Among 9 crystals of space group Pm-3m, find one with a maximum zone-centre phonon frequency without LO shift of 1257 cm⁻¹ to within 40 cm⁻¹. Each candidate needs its own r2SCAN calculation in GPAW.

We start from known values. Earlier calculations give the mean nearest-neighbour distance listed here for each candidate.

| candidate | mean nearest-neighbour distance (Å) |
|---|---|
| LaB6 | 1.860 |
| Y3InC | 2.660 |
| Sc3SnC | 2.450 |
| LaGa6 | 2.554 |
| LaAl6 | 2.679 |
| Ca3AsI3 | 3.117 |
| CaB6 | 1.868 |
| Lu3AlC | 2.555 |
| YB6 | 1.823 |

Among crystals of space group Pm-3m, a larger mean nearest-neighbour distance mostly goes with a lower maximum zone-centre phonon frequency without LO shift. We use this to choose the next candidate. We begin with LaGa6. It gives 406 cm⁻¹. That is too low. So we pick a crystal with a smaller mean nearest-neighbour distance: YB6, whose mean nearest-neighbour distance is 1.823 Å. It gives 1350 cm⁻¹. A straight line through the last two results puts the target at a mean nearest-neighbour distance of about 1.895 Å. Of the candidates left, CaB6 comes nearest, at 1.868 Å, and it gave 1280 cm⁻¹. This is the crystal we were looking for.